Calculations with CHGNet 0.3.0 in the chgnet package are used to find the biaxial strain in the (0001) plane at which the density of La2AlFeO6 (R-3) is 6.298 g/cm³, within 0.010 g/cm³. The set of settings at which runs are possible is limited to -1.5, -0.75, 0, +0.75 and +1.5 %.

A first calculation at 0 % gives 6.416 g/cm³.

The current value is too high. It is known that stretching a crystal usually lowers its density. The search therefore moves to +1.5 %, which yields 6.302 g/cm³.

The target is reached at +1.5 %, where the value is 6.302 g/cm³. In total, two runs were required.